The density of SrHfP2 (R-3m) depends on the pressure. We look for the pressure at which it equals 6.372 g/cm³, within 0.007 g/cm³. All runs use PBEsol in the unnamed plane-wave code. Only the settings 0, 0.5, 1, 1.5 and 2 GPa are available for the calculations.

The first run is at 0 GPa. It gives 6.231 g/cm³.

The value so far is too low. We know that pressure raises the density. This tells us which side to search. The next setting is 1 GPa, and it gives 6.304 g/cm³.

A straight line through the last two runs reaches the target at about 1.93 GPa. The nearest available setting is 2 GPa. It gives 6.375 g/cm³.

The result agrees with the target 6.372 g/cm³ within the tolerance. We stop after three runs.